Crystals of space group P4/mmm that contain oxygen: looking for a chosen elastic constant C33

This search covers 12 crystals of space group P4/mmm that contain oxygen. The goal is an elastic constant C33 of 309.7 GPa within 10.0 GPa, and we calculate candidates one at a time using MACE-MPA-0 in MACE 0.3.16. The table below lists the mean nearest-neighbour distance for each candidate, taken from earlier calculations.

```
candidate,mean nearest-neighbour distance (Å)
RbRu2BiO6,2.1396
Li6BrClO2,2.1334
Ca2TaFeO6,2.0996
SrNbSeO2,2.3396
CaRu2PbO6,2.1392
BaYAg2O5,2.2387
Sr2ZrSnO6,2.2320
LaTi2AuO6,2.1091
TiTa3O8,2.1202
WMoTe2O12,1.9159
La2TiGaO6,2.1180
La3Al2FeO9,2.0692
```

In earlier results for crystals of space group P4/mmm that contain oxygen, the ones whose mean nearest-neighbour distance is larger mostly have an elastic constant C33 that is lower, so the mean nearest-neighbour distance is a useful guide here.

We start with WMoTe2O12, which gives an elastic constant C33 of 463.2 GPa.

The result is too high, so the next mean nearest-neighbour distance should be larger. La3Al2FeO9 has 2.0692 Å. It gives 311.2 GPa.

That matches the target of 309.7 GPa, and the search ends after two runs.